Finding a crystal with a wanted maximum gap near the Fermi level among germanium-doped crystals

This search covers 13 germanium-doped crystals. The aim is a maximum gap near the Fermi level of 1.28 eV, with a tolerance of 0.09 eV, and the maximum gap near the Fermi level is computed with r2SCAN in the unnamed code for one candidate at a time.

The table below lists the distance to the site's neighbours of each candidate, taken from earlier calculations.

| candidate | crystal structure | defect | mean distance to neighbours (Å) |
|---|---|---|---|
| SiC2N4 | Pn-3m | Ge-doped, cell of 56 atoms | 1.622 |
| LuAsO4 | I4_1/amd | Ge-doped, cell of 48 atoms | 1.747 |
| CdSnO3 | Pnma | Ge-doped, cell of 40 atoms | 1.943 |
| Ga4AsP3 | Amm2 | Ge-doped, cell of 32 atoms | 2.419 |
| Ga2Ag2TeS3 | C2 | Ge-doped, cell of 32 atoms | 2.486 |
| ZnSnP2 | I-42d | Ge-doped, cell of 40 atoms | 2.361 |
| Al2GaInN4 | Cm | Ge-doped, cell of 32 atoms | 1.911 |
| YAl3B4O12 | R32 | Ge-doped, cell of 40 atoms | 1.736 |
| GaAlAs2 | Pmn2_1 | Ge-doped, cell of 32 atoms | 2.435 |
| ZnSe | wurtzite | Ge-doped, cell of 36 atoms | 2.680 |
| Zn2AlCuS4 | I-42m | Ge-doped, cell of 40 atoms | 2.418 |
| MgAlInO4 | R3m | Ge-doped, cell of 28 atoms | 1.905 |
| GaP | R-3m | Ge-doped, cell of 52 atoms | 2.405 |

Within germanium-doped crystals, earlier results link a larger distance to the site's neighbours to a smaller maximum gap near the Fermi level in most cases. This relation shapes the choice of candidates.

The search begins with Ge-doped MgAlInO4, with a maximum gap near the Fermi level of 2.78 eV.

Too high. We therefore moved to a larger distance to the site's neighbours and took Ge-doped GaP, with 2.405 Å. It yields 0.94 eV.

A straight line through the last two results puts the target at a distance to the site's neighbours of about 2.313 Å. Of the remaining candidates, Ge-doped ZnSnP2 (2.361 Å) comes nearest, and it gives 1.30 eV.

This crystal meets the target within the tolerance, so no further candidates were needed after three runs.